The aim of this part of the work was to locate the strain along [100] under uniaxial stress for which the band gap of SrTiO3 (I4/mcm) equals 1.883 eV within a tolerance of 0.006 eV. The calculations were carried out with optB88-vdW in CP2K. All calculations were performed on structures that had previously been relaxed with r2SCAN. Since runs are possible only at -1, 0, +1 and +2 %, the answer is restricted to these values.

The first calculation, at 0 %, gives 1.937 eV. The value is above the target, but a single point cannot reveal which way to move, so a further calculation at +1 % was performed. It gives 1.880 eV. The result is thus within the tolerance, and the search concluded after two runs in total. If one interpolates between the runs, the target of exactly 1.883 eV is reached near +0.95 %.